### Determination of the pressure at which LaAlO3 (R-3c) attains a specified change in volume per atom

This entry documents a search for the pressure at which LaAlO3 (R-3c) attains a change in volume per atom of -2.9 % (tolerance 0.2 %), using PBEsol in VASP. Results exist for the settings 3, 6, 9 and 12 GPa only. Intermediate settings were not computed.

At 3 GPa, the initial calculation yields -1.5 %.

A value that is too high at the outermost setting leaves only one direction open. This was the outcome of the first run, and the search continued with 6 GPa, which gave -2.8 %. The target is reached at 6 GPa, where the result is -2.8 %, after two runs.